To find the crystal among 10 crystals that contain boron whose minimum direct gap is 0.727 eV, within 0.100 eV, the candidates were calculated one by one with SIESTA at the PBE+D3(BJ) level. The crystal structures used here had already been relaxed with PBEsol before these calculations were carried out.

For each candidate, the mean atomic mass is already known, as shown in the table below.

```
candidate          mean atomic mass (u)
AlBP2 (R3m)                       24.93
AlGaInB5N8 (Pm)                   23.60
Mg3B2O6 (Pnnm)                    17.32
Ga2InB2P5 (I-4m2)                 43.08
B5P4N (Cm)                        19.20
AlBAs2 (R3m)                      46.91
Ba2CaB2O6 (C2/m)                  39.30
NaAgB2Se4 (I422)                  58.55
AlB2AsP2 (I-4m2)                  30.91
B3SbAsP (Cm)                      43.35
```

Since earlier results for crystals that contain boron show that a higher mean atomic mass generally comes with a smaller minimum direct gap, this was used as a guide in the search.

The first calculation was done for Ga2InB2P5, and the result is 0.457 eV.

As this is too low, a crystal with a lower mean atomic mass was needed, so AlB2AsP2 (mean atomic mass of 30.91 u) came next and gave 0.711 eV.

As this falls within the allowed deviation from 0.727 eV, this crystal is the one that was sought, and the search stopped here.